**Biaxial strain in the (001) plane as a control on the maximum zone-centre phonon frequency without LO shift of AlNi (CsCl type)**

We ask at which biaxial strain in the (001) plane the maximum zone-centre phonon frequency without LO shift of AlNi (CsCl type) reaches 310 cm⁻¹, within 1 cm⁻¹, and answer this with PBEsol calculations in VASP. It should be kept in mind that the calculations were restricted to -1.5, -0.75, 0, +0.75 and +1.5 %.

A first calculation at +0.75 % gives a value of 301 cm⁻¹. That falls short of the target. To learn which way the value moves, a second run is made at -0.75 %, yielding 306 cm⁻¹. Fitting a straight line to the last two results gives an estimate of about -1.95 %. The nearest available choice is -1.5 %, where the calculation returns 310 cm⁻¹. That result is close enough to the target, so no further runs are needed. In total the search took three runs.